### Finding a crystal with a chosen density among crystals that contain chlorine

To find which of 15 crystals that contain chlorine has a density of 4.098 g/cm³ within 0.100 g/cm³, I calculated the density for one candidate at a time with SCAN in GPAW. For each candidate the mean atomic mass is already available:

```
candidate          structure  mean atomic mass (u)
Cs2AgAsCl6             Fm-3m                  66.1
Li2HCl                  R-3m                  12.6
RbCl               rock salt                  60.5
NaCl               rock salt                  29.2
VCl                rock salt                  43.2
CsScBr2Cl             P4/mmm                  74.6
Cu4BN2Cl              P4/mmm                  41.1
LiCl               NiAs type                  21.2
Cs2BrCl               P4/mmm                  95.3
KPbCl3      cubic perovskite                  70.5
LiCl               CsCl type                  21.2
LiCl                wurtzite                  21.2
KCl                rock salt                  37.3
CsScCl3     cubic perovskite                  56.8
Li4BN2Cl              P4/mmm                  12.8
```

What helps in picking candidates is that, for crystals that contain chlorine, earlier results mostly pair a higher mean atomic mass with a higher density.

I started with RbCl, which gives 2.833 g/cm³. That is too low, so the next candidate should have a higher mean atomic mass: Cs2BrCl, with 95.3 u. It gives 4.226 g/cm³. That is too high, so the next candidate should have a lower mean atomic mass: CsScBr2Cl, with 74.6 u. It gives 4.087 g/cm³. So this crystal is the one, found after three runs.